At which biaxial strain in the (001) plane does the mean nearest-neighbour distance of TaNbP2 (Pc) come to 2.4991 Å, within 0.0020 Å? We answer this with PBEsol calculations in VASP 6.6.1. Runs are available at -3, -1.5, 0, +1.5 and +3 % and at no other setting.

We start at 0 % and obtain 2.5125 Å.

With the value too high, the study turns to the side that the physics favours, because stretching a crystal usually moves its atoms apart. It runs -1.5 % and obtains 2.4996 Å. With this the search reaches 2.4991 Å within the tolerance and stops.